Picking out one of the crystals that contain silicon with a given maximum zone-centre phonon frequency without LO shift

Among 10 crystals that contain silicon, which one has a maximum zone-centre phonon frequency without LO shift of 977.7 cm⁻¹, within 30.0 cm⁻¹? We calculate the maximum zone-centre phonon frequency without LO shift one candidate at a time with MACE-MPA-0 in MACE.

Here is the mean nearest-neighbour distance for each candidate, taken from earlier calculations:

| candidate | structure | mean nearest-neighbour distance (Å) |
|---|---|---|
| SiGeSn2Se8 | Pmmm | 2.585 |
| AgSi3 | P6_3/mmc | 2.661 |
| HfTi2VSi4 | Pmm2 | 2.565 |
| VCo2NiSi2 | P2_1/m | 2.311 |
| NiRuSiGe | Pm | 2.391 |
| Co2Ni2SiGe | P-6m2 | 2.331 |
| HfTiSiGeO8 | I-4m2 | 1.757 |
| Ag3Pt3Si2 | Pmmm | 2.698 |
| Co2NiPdSi8 | C2/m | 2.328 |
| SiSn2PbO8 | I-4m2 | 1.899 |

So, going by earlier results for crystals that contain silicon, a larger mean nearest-neighbour distance mostly means a lower maximum zone-centre phonon frequency without LO shift, and that is how the candidate is chosen.

1. First up is NiRuSiGe, which gives 350.9 cm⁻¹.
2. Since that is too low, HfTiSiGeO8, with a smaller mean nearest-neighbour distance of 1.757 Å, is next. Result: 984.3 cm⁻¹.

With that result, close to 977.7 cm⁻¹, this crystal is the one the search was looking for.